This search covers 12 crystals that contain strontium. The goal is a formation energy of -0.4240 eV/atom, within 0.1000 eV/atom. Candidates are calculated one at a time with PBE in VASP. For each candidate, the mean nearest-neighbour distance is already known from previous calculations. The table collects them.

| candidate | mean nearest-neighbour distance (Å) |
|---|---|
| Sr2TaBiO6 (P4/mmm) | 2.25 |
| Ba2SrTi3O9 (Pmm2) | 2.08 |
| Sr2ZrRuO6 (P4/mbm) | 2.15 |
| SrCoSO (Pmmm) | 2.25 |
| SrTa2PbO6 (P4/mmm) | 2.20 |
| SrHf2SnO6 (Pmm2) | 2.15 |
| SrCaHf2O4F4 (Pm) | 2.17 |
| Sr2CaMgC4O12 (Pm) | 1.52 |
| SrHgPbSe3 (P-6) | 2.92 |
| Sr2Si (Pnma) | 3.21 |
| Sr2MnO3 (Immm) | 2.15 |
| SrSnS3 (P6_3mc) | 2.64 |

We know something about crystals that contain strontium from earlier results. Their mean nearest-neighbour distance and formation energy mostly rise together. So a candidate with a larger mean nearest-neighbour distance likely has a higher formation energy.

1. The first calculation is for SrSnS3. It gives -0.8953 eV/atom.
2. This is too low. So we pick a crystal with a larger mean nearest-neighbour distance: SrHgPbSe3, with 2.92 Å. It gives -0.5347 eV/atom.
3. A linear estimate from the last two results points to a mean nearest-neighbour distance near 3.01 Å. The closest remaining candidate is Sr2Si (3.21 Å). The result is -0.3673 eV/atom.

This crystal meets the tolerance. The search ends after three runs.